This brief searches 12 crystals that contain tellurium for an elastic constant C13 of 18.32 GPa within 2.00 GPa. Candidates are calculated one by one with PET-OMat-S in UPET 0.3.1. Earlier calculations supply the mean nearest-neighbour distance for the candidates, tabulated here.

```
candidate	mean nearest-neighbour distance (Å)
Pb5Te4S (I4/mmm)	3.1487
AgInTe2 (R3m)	2.8053
Ga2TeN (R-3m)	2.4839
Hg6Te3Se2S (P3m1)	2.7403
TiWTe8 (P422)	2.8514
W5Te8 (P-3m1)	2.7285
CdSnTeSe (R3m)	2.9528
VAgTe2 (R-3m)	2.8499
VAuTe2 (P-3m1)	2.8311
Fe2TeSe (P-3m1)	2.5404
LiInTe2 (P-4m2)	2.7823
Mg3Zn3TeSe3S2 (P31m)	2.4638
```

Earlier results suggest that, within crystals that contain tellurium, the elastic constant C13 is mostly lower where the mean nearest-neighbour distance is larger. This informs the next choice.

The first candidate is AgInTe2, with an elastic constant C13 of 20.51 GPa. The last result is too high, so a crystal with a larger mean nearest-neighbour distance comes next: VAgTe2, at 2.8499 Å. It gives 51.89 GPa. The rule of thumb fails for VAgTe2, whose result lies further from the target. The mean nearest-neighbour distance is not the only factor. The search goes on. As the value is above the target, Pb5Te4S is chosen next for its larger mean nearest-neighbour distance of 3.1487 Å. It yields 11.97 GPa. That is too low. The next candidate has a smaller mean nearest-neighbour distance: CdSnTeSe (2.9528 Å), which gives 17.69 GPa. Close enough to 18.32 GPa, so this crystal is the one looked for.